Target: a band gap of 1.15 eV, within 0.06 eV. Candidates: 11 crystals that contain mercury. Each is calculated with RPBE in SIESTA, one at a time.

Known values of the mean atomic mass for all candidates:

| candidate | mean atomic mass (u) |
|---|---|
| Hg5TeSe2S2 (R3m) | 135 |
| Mg2HgSe3 (P-3m1) | 81 |
| Cd3HgSe2S2 (P3m1) | 95 |
| ZnHgSeS (R3m) | 94 |
| Hg2TeSe (P-4m2) | 152 |
| Rb2CdHgF6 (Fm-3m) | 60 |
| Cd2Hg2Te3Se (Cm) | 136 |
| MgHgTeSe (R3m) | 108 |
| RbHgF3 (cubic perovskite) | 69 |
| Mg2HgS3 (P6_3mc) | 58 |
| HgSe (zinc blende) | 140 |

Earlier data on crystals that contain mercury show a trend. A higher mean atomic mass mostly comes with a smaller band gap.

We start with MgHgTeSe, which gives 0.18 eV. The value is below the target, so we pick a lower mean atomic mass. Mg2HgS3 has 58 u and gives 1.39 eV. A straight line through the last two results puts the target at a mean atomic mass of about 68 u. Of those left, RbHgF3 is nearest, with 69 u. It gives 1.16 eV. This meets the target of 1.15 eV. The search ends here.